**Finding the biaxial strain in the (100) plane at which ZrHfGe2O8 (P2) reaches a given in-plane stress**

Here it is shown how the biaxial strain in the (100) plane can be found at which the in-plane stress of ZrHfGe2O8 (P2) equals 1.1 GPa to within 0.2 GPa. Each run is a calculation with r2SCAN in GPAW. Calculations can be run only at the following settings: -1, -0.5, +0.5 and +1 %.

First, the calculation is run at -1 %, giving -2.3 GPa. The result obtained so far is too low. This can be corrected by using the fact that more stretching needs more tensile stress. On that basis +0.5 % is chosen, giving 1.1 GPa. The result is close enough to the target, 1.1 GPa, and no further runs are needed. In total, two runs were made.